Goal: among 12 crystals of three elements, find one with a band gap of 0.891 eV within 0.200 eV. Each candidate is calculated in turn with PBE using CP2K 2026.2. Structures used here were relaxed beforehand with LDA. Known values of mean atomic mass for the candidates are as follows.

```
candidate	structure	mean atomic mass (u)
Sc2CdS4	P1	47.22
ZrSi2O6	C222	27.04
SrNbO3	P4/mbm	45.70
LiNbO3	R3c	29.57
InAu2As	Pmn2_1	145.92
CuBiN2	I-42d	75.13
TiSi2O6	C222	22.23
Cd8SeS7	P3m1	75.17
LiTaO3	R3c	47.18
MgZnO2	Cm	30.42
GaIn5P6	Pm	69.14
Pt2SiGe	Pmc2_1	122.72
```

Among crystals of three elements, earlier results show that a higher mean atomic mass mostly goes with a smaller band gap, and the choice follows this.

With CuBiN2 as the starting point, the result is 0.000 eV.

Too low. Turning to a lower mean atomic mass, the next candidate is Sc2CdS4 (47.22 u), which gives 2.177 eV.

From the last two results, a straight line points to a mean atomic mass near 63.71 u. Running GaIn5P6, at 69.14 u, gives 0.775 eV.

That matches the target of 0.891 eV, so this is the crystal the search was looking for. Total: three runs.